The aim is to find, among 9 crystals that contain zirconium, one with a formation energy of −1.875 eV/atom to within 0.100 eV/atom. I compute the formation energy for one candidate at a time using PBE in CP2K 2026.2. For each candidate, earlier calculations provide the volume per atom, which I list below.

```
candidate	structure	volume per atom (Å³)
Zr4Hf3Ge	Pmm2	22.127
SrZrHfPbO6	I-4	14.246
ZrTi2VGe4	Pmmm	16.717
ZrSnTeS3	P1	33.892
Zr2HfGeO8	P2/m	12.225
ZrHf3N4	C2/m	11.666
Zr4HfN5	C2/m	12.132
ZrHf2SnS8	C2/m	23.844
CaZrSi2Sn2	Imm2	24.181
```

In earlier results for crystals that contain zirconium, candidates with a larger volume per atom mostly showed a higher formation energy. I choose the next candidate accordingly.

I begin with ZrHf2SnS8 and find a formation energy of −1.257 eV/atom. The result exceeds the target. I therefore choose Zr4Hf3Ge, whose volume per atom is smaller at 22.127 Å³, and obtain −0.101 eV/atom. The result for Zr4Hf3Ge moved away from the target, against the rule of thumb, so the volume per atom is not all that matters. With the result above the target, I move to ZrHf3N4, whose volume per atom of 11.666 Å³ is smaller. The calculation gives −1.889 eV/atom. This crystal is the one sought, as its value is close enough to −1.875 eV/atom to meet the tolerance.